**Searching crystals of space group C222_1 for a target formation energy**

The formation energy of 11 crystals of space group C222_1 is not yet known. One with -0.87 eV/atom, within 0.10 eV/atom, is wanted. They are calculated one at a time with PBE in VASP 6.6.1. Earlier calculations provide the volume per atom of every candidate. The table shows them.

```
candidate,volume per atom (Å³)
GeO2,17.0
Ti3Pt3SiGe2,17.6
Li2CdSiO4,12.1
In3SbP2,29.5
Sc3TaO7,12.0
Cd2HgTe3,36.4
ZrSiO4,21.5
VAl2Sn3,22.0
HfSiO4,21.4
GaIn2Sb3,34.2
GaPO4,15.0
```

Earlier results on crystals of space group C222_1 give a trend. Where the volume per atom is larger, the formation energy is mostly higher. The choice of candidate follows it.

VAl2Sn3 goes first and gives 0.14 eV/atom. This is above the target. A candidate with a smaller volume per atom is needed, and GaPO4 (15.0 Å³) is chosen. It gives -2.13 eV/atom. A straight line through the last two results puts the target at a volume per atom of about 18.9 Å³. Of the candidates left, Ti3Pt3SiGe2 is closest, at 17.6 Å³. It gives -0.89 eV/atom. This crystal is the one sought. No further candidates need checking.